# Finding a target effective hole mass among crystals that contain aluminium

Here we search 15 crystals that contain aluminium for an effective hole mass of 0.23 mₑ, allowing 0.03 mₑ. The calculations use MS2 in VASP 6.6.1 and treat one candidate at a time.

Earlier calculations provide the band gap of every candidate, which we collect here.

| candidate | band gap (eV) |
|---|---|
| AlInP2 (P3m1) | 1.80 |
| Sc3AlGaN5 (Cm) | 1.15 |
| Al2BSb2As (P3m1) | 0.42 |
| Al3Ga2Sb4As (Imm2) | 0.87 |
| Y2AlInN4 (I-4m2) | 1.75 |
| AlSb (wurtzite) | 1.43 |
| TaAlPb2O6 (P4/mmm) | 1.50 |
| YScAlN3 (C2/m) | 0.62 |
| LuYAl2O6 (R32) | 5.64 |
| AlGaSbAs (R3m) | 0.70 |
| Sc3AlInN5 (R3m) | 1.20 |
| YAlO3 (P3m1) | 3.18 |
| AlN (wurtzite) | 4.65 |
| Al2AsP (R3m) | 1.73 |
| Al3GaSb2As2 (Pm) | 1.05 |

Earlier results for crystals that contain aluminium show that those with a larger band gap mostly have a larger effective hole mass. We use this to guide the choice of candidates.

We begin with Sc3AlInN5, which gives 0.61 mₑ. Since the value is too high, the next candidate should have a smaller band gap. We take YScAlN3, with 0.62 eV, which gives 0.38 mₑ. We are above the target, and a crystal with a smaller band gap comes next: Al2BSb2As, at 0.42 eV. Its result is 0.24 mₑ. That matches the target of 0.23 mₑ, so this is the crystal we wanted, and the search is complete after three runs.